Among 12 crystals that contain oxygen, which one reaches a volume per atom of 23.07 Å³, within 0.50 Å³? Candidates are calculated one by one with AM05 in VASP 6.6.1. Already known for every crystal is the mean atomic mass, given in the table below.

| candidate | structure | mean atomic mass (u) |
|---|---|---|
| TaVO5 | I4mm | 45 |
| BeO | P4_2/mnm | 13 |
| HfV3O8 | P-4m2 | 38 |
| ScTaO4 | I-4m2 | 48 |
| SrTaO3 | cubic perovskite | 63 |
| SnAsO3 | Fm-3m | 48 |
| CuScO2 | P6_3/mmc | 35 |
| ScAlCu2O4 | P-3m1 | 33 |
| NaNb2HO6 | R3 | 31 |
| Y2Sc2O | P4/mmm | 57 |
| Cs2PbO3 | Cmcm | 87 |
| Be4Se3O | P-43m | 36 |

The choice is guided by a trend seen in earlier results for crystals that contain oxygen: a higher mean atomic mass mostly goes with a larger volume per atom.

The first candidate is BeO, and its volume per atom comes out as 7.18 Å³.

Since the result is below the target, I picked Cs2PbO3, with a higher mean atomic mass of 87 u, and got 22.73 Å³.

Close enough: this is the crystal that was wanted.